### Locating a target volume per atom among crystals that contain germanium

To identify which of 15 crystals that contain germanium reaches a volume per atom of 19.613 Å³, within 0.700 Å³, the candidates are calculated in turn with PET-OMAD-S in UPET 0.3.1.

Known values of the mean atomic mass are given for all candidates in the following table.

```
candidate            mean atomic mass (u)
Nb3Ge (Pm-3n)                          88
La2CdGe (Amm2)                        116
AgGeAs (P4_2/mmc)                      85
ZrHfV2Si2Ge2 (Pmm2)                    72
TiSiGe (P2/c)                          50
Si2GeN4 (Imma)                         26
Si4GeSn3 (Cmm2)                        68
Ge3SnTe4 (P4/mmm)                     106
SiGe5N8 (I-4)                          36
Si4Ge4SnC (Cm)                         53
Si9GeC2 (Cm)                           29
Y2SiGeO7 (C2/m)                        36
Ti3NbGe4 (Pmmm)                        66
GeSnPb2 (P-4m2)                       151
SiGe3C4 (P-43m)                        37
```

Among crystals that contain germanium, a larger volume per atom is mostly seen where the mean atomic mass is higher, according to earlier results. This guides the selection. For TiSiGe, taken first, the volume per atom is found to be 14.634 Å³. The value lies below the target. The next candidate, Si4GeSn3, has a higher mean atomic mass (68 u) and yields 25.260 Å³. A straight line through the last two results places the target at a mean atomic mass of about 58 u. Of the remaining candidates, Si4Ge4SnC comes nearest (53 u) and gives 19.497 Å³. This crystal is therefore the one sought, and the search is ended.